# Finding a crystal of the required volume per atom among crystals that contain tantalum

The question is which of 13 crystals that contain tantalum has a volume per atom of 18.135 Å³, to within 0.500 Å³. The volume per atom is calculated for one candidate at a time with PBE+D3(BJ) in VASP.

The mean atomic mass of every candidate is already known and is listed below.

```
candidate	structure	mean atomic mass (u)
KYTiTaO6	P4mm	45.28
Ta4SeS	P4mm	139.14
TaPt3Te2S6	P-6m2	101.15
TaFeS4	P3m1	60.84
YTaS6	Pm	57.78
Ta2ReMoTe4S4	Pm	106.89
TaW3Te5Se3	Pm	133.95
Ta2Mo2SeS7	P3m1	71.43
TaMo3Se2S6	P3m1	68.26
KYTaInO6	P4mm	51.98
HfTaVTe6	P3m1	130.66
TaBi2SbBr2	P-6m2	146.75
TaMo3Te3S5	Pm	84.33
```

As a guide: in earlier results for crystals that contain tantalum, a higher mean atomic mass usually came with a larger volume per atom.

A first run on TaBi2SbBr2 returns a volume per atom of 25.643 Å³. As the result is above the target, the next candidate should have a lower mean atomic mass. TaMo3Te3S5, at 84.33 u, comes out at 20.026 Å³. A straight line through the last two results puts the target at a mean atomic mass of about 63.32 u. Of those left, TaFeS4 (60.84 u) is nearest, and it gives 17.323 Å³. Linear estimate from the last two results: a mean atomic mass of about 67.90 u. The closest remaining candidate is TaMo3Se2S6, at 68.26 u, which gives 18.229 Å³. That is the one. Four runs in all.